Searching films that contain iron for a given net spin moment per atom

Using WC in GPAW, we go through 10 films that contain iron one at a time, looking for a net spin moment per atom of 1.64 μB within 0.04 μB. The geometries come from an earlier relaxation with PBEsol. Here is the density of states near the Fermi level for each candidate, taken from earlier calculations.

| candidate | crystal structure | film | DOS within 0.2 eV of the Fermi level (states/eV per atom) |
|---|---|---|---|
| Fe2Co3W(010) | – | 12 Å, W at the surface | 1.2 |
| MnFe5(100) | C2/m | 3.4 Å | 1.4 |
| FeB(001) | Pnma | 4.0 Å | 0.4 |
| Fe3Ni5Ru2(110) | – | 9 Å, Ru at the surface | 1.4 |
| FeNi(110) | – | 9 Å, Fe at the surface | 0.9 |
| MnFeSeS(11-20) | R3m | 5.2 Å | 0.8 |
| FeCo2Pt(110) | – | 8 Å, Pt at the surface | 1.1 |
| MnFe3(110) | P4/mmm | 7.8 Å | 1.2 |
| Fe2Si(001) | I4/mmm | 4.4 Å | 1.1 |
| TiFeRu2(110) | – | 9 Å, Fe at the surface | 0.8 |

For films that contain iron, earlier results suggest a simple rule: a higher density of states near the Fermi level mostly means a larger net spin moment per atom. We follow it here.

The first candidate, MnFe5(100), comes out at 2.41 μB.

That is too high, so next we take a crystal with a lower density of states near the Fermi level: MnFeSeS(11-20), whose density of states near the Fermi level is 0.8 states/eV per atom. It gives 1.34 μB.

By a linear estimate, the target should sit at a density of states near the Fermi level near 1.0 states/eV per atom. So we try FeNi(110), whose density of states near the Fermi level of 0.9 states/eV per atom is closest, and obtain 1.67 μB.

This is the crystal we were looking for, found after three runs.